Finding the strain along [110] under uniaxial stress that gives Sr2HfSnO6 (I4/m) the wanted band gap

This entry searches for the strain along [110] under uniaxial stress at which the band gap of Sr2HfSnO6 (I4/m) is 6.427 eV, allowing 0.008 eV. PBE0@PBE calculations in GPAW 26.7.0 supply the values. The crystal structures had been relaxed with PBE before these calculations. The setup allows runs at -3, -2, -1 and 0 %, with no settings in between or beyond these.

The first run, at 0 %, gives 6.314 eV. Only one direction is open now. The first run used the setting at the edge of the range and fell short, so the next run uses −2 %. Its result is 6.431 eV. That is close enough to the target of 6.427 eV, and the search stops after two runs. Between the runs, an interpolation puts the exact value of 6.427 eV at about −1.93 %.